This section follows a search for the share of Ge replaced by P at which the lattice parameter c of Ge4Sn (C2/m) equals 10.1241 Å within 0.0070 Å, using PET-MAD-S 1.6 in UPET. It is worth keeping in mind that the runs are limited to a fixed set of settings, namely 0, 4.17, 6.25 and 12.5 %.

The search begins at 6.25 %, where the value is 10.1048 Å. This value lies below the target. One run alone does not tell us in which direction to go, so we try 4.17 % next and obtain 10.1216 Å. This meets the target. The setting sought is 4.17 %, with 10.1216 Å, found after two runs.